VASP 6.6.1 calculations with PBE guide the search. The target is a density of 3.793 g/cm³ for Al2O3 (R-3c), within 0.006 g/cm³. We vary the strain along [0001] under uniaxial stress. Our data set gives results at 0, +1.5, +3 and +4.5 % only.

Run one uses 0 % and yields 3.868 g/cm³. Physics points the way here: stretching a crystal usually lowers its density. With the value too high, we pick +1.5 %. The result is 3.830 g/cm³. Fit a straight line to the last two points. It predicts the target at about +3.0 %. At +3 %, the nearest setting, we obtain 3.792 g/cm³. This is close enough. We end the search here.